# Finding the biaxial strain in the (0001) plane that gives Sc3AlIn2N6 (P3m1) a target minimum direct gap

We want to find the biaxial strain in the (0001) plane at which Sc3AlIn2N6 (P3m1) has a minimum direct gap of 1.242 eV, to within 0.008 eV, using PBEsol in VASP. Because runs can only be done at -0.75, 0, +0.75 and +1.5 %, the question has to be settled at one of these settings.

Starting from 0 %, the result is 1.184 eV.

That is below the target. To see which way the value moves, we also ran at -0.75 % and obtained 1.128 eV.

From a straight line through the previous two points, the target should lie at roughly +0.78 %. Running at the nearest setting, +0.75 %, gives 1.237 eV.

With that, the result sits within the tolerance of the target, and the search closes after three runs.